Finding the biaxial strain in the (001) plane that gives MgZnO2 (Cm) the volume per atom we want

For MgZnO2 (Cm), we look for the biaxial strain in the (001) plane that brings the volume per atom to 11.760 Å³, within 0.020 Å³. Each run uses rigid-ion Morse in LAMMPS 22 Jul 2025. We can only run calculations at -1.6, -0.8, 0, +0.8 and +1.6 %, so those are the settings we have to work with.

The first run, at +0.8 %, gives 11.918 Å³.

Right now we are too high. Here the physics helps: stretching a crystal usually gives it more volume. That points us to 0 %, which gives 11.843 Å³.

The linear estimate from the last two runs puts the target at about -0.89 %. So we go to -0.8 %, the nearest setting we have, which gives 11.761 Å³.

That falls inside the tolerance around the target, and we are done after three runs.